Calculations with PBE+D4 in CP2K 2026.2 were used to find the pressure at which the maximum zone-centre phonon frequency without LO shift of CuAgCl2 (P-4m2) is 253.9 cm⁻¹, within 2.0 cm⁻¹. There are no runs outside 0, 1, 2, 3 and 4 GPa, so intermediate settings cannot be checked.

First run, at 0 GPa: 235.0 cm⁻¹.

Result of the first run is too low, and it was taken at the outermost setting. The search therefore continues on the only side left, with 1 GPa, giving 245.2 cm⁻¹.

The last two runs, joined by a straight line, reach the target at roughly 1.9 GPa. At 2 GPa, the nearest possible setting, the result is 254.4 cm⁻¹.

The target was 253.9 cm⁻¹, and this result is within the tolerance, which ends the search.